## Searching among crystals that contain gallium for a given band gap

Which of 14 crystals that contain gallium has a band gap of 1.06 eV, within 0.10 eV? The band gap is calculated for one candidate at a time with LDA in GPAW 26.7.0.

Earlier calculations give the formation energy of each candidate, as listed below.

```
candidate      structure  formation energy (eV/atom)
CaGaGeH             P3m1                      −0.533
AlGaIn2O6          P-6m2                      −2.319
GaAlN2             P-4m2                      −1.189
GaAlP2             P-4m2                      −0.497
AlGaBiAs             R3m                      −0.079
AlGaInP3            P3m1                      −0.386
LaGa3Au            I-4m2                      −0.688
GaInSb2             P3m1                      −0.088
GaB2SbAs2           P3m1                       0.165
YGaN2              I-42d                      −1.150
GaAuTeSe      I2_12_12_1                      −0.229
GaIn2As3            Imm2                      −0.237
Ga2O3               C2/m                      −2.140
Ga2In2SbAs2P        Pmm2                      −0.197
```

Earlier results for crystals that contain gallium show that those with a higher formation energy mostly have a smaller band gap. This guides the choice of the next candidate.

The first candidate is GaB2SbAs2, with a band gap of 0.16 eV.

To bring the value up, a crystal with a lower formation energy is chosen: GaAlP2, at −0.497 eV/atom. It gives 1.44 eV.

On a straight line through the two latest results, the target corresponds to a formation energy near −0.300 eV/atom. Next is GaIn2As3, the closest of those left at −0.237 eV/atom. It gives 0.00 eV.

By a linear estimate from the last two results, the target lies near a formation energy of −0.428 eV/atom. The closest remaining candidate is AlGaInP3 (−0.386 eV/atom), which gives 1.11 eV.

This is the crystal the search was looking for, found after four runs.